The question is at which biaxial strain in the (001) plane the minimum direct gap of Si4Ge5Pb (I-4m2) comes to 0.23 eV, within 0.01 eV. It was answered by calculations with r2SCAN using the unnamed plane-wave code. No settings other than -1, 0, +1 and +2 % can be used in the calculations.

The search was begun at 0 %, where 0.21 eV was obtained. As the value was too low and the direction of change was not yet known, a second run was made at +1 %. It gave 0.17 eV. Reversing the direction, a run was made at −1 %, which yielded 0.23 eV. The target of 0.23 eV was thus met within the tolerance, and no further runs were made.